**Volume per atom of CdZnS2 (P3m1) as a function of biaxial strain in the (11-20) plane**

For CdZnS2 (P3m1), the volume per atom depends on the biaxial strain in the (11-20) plane. Using PBEsol in VASP, we search for the biaxial strain in the (11-20) plane that gives 23.058 Å³, within 0.050 Å³. Consider only 0, +1.5, +3 and +4.5 %, since runs at any other setting are not possible here.

The run at 0 % returns 21.928 Å³. The current result is too low. It is known that stretching a crystal usually gives it more volume. The search therefore moves to +3 %, which gives 22.628 Å³. A straight line through the last two runs reaches the target at about +4.8 %. The nearest available setting is +4.5 %, which gives 23.027 Å³. This lies within the tolerance, and the search ends.

All runs are tabulated below in the order performed.

```
strain (%)  volume per atom (Å³)
0                         21.928
3                         22.628
4.5                       23.027
```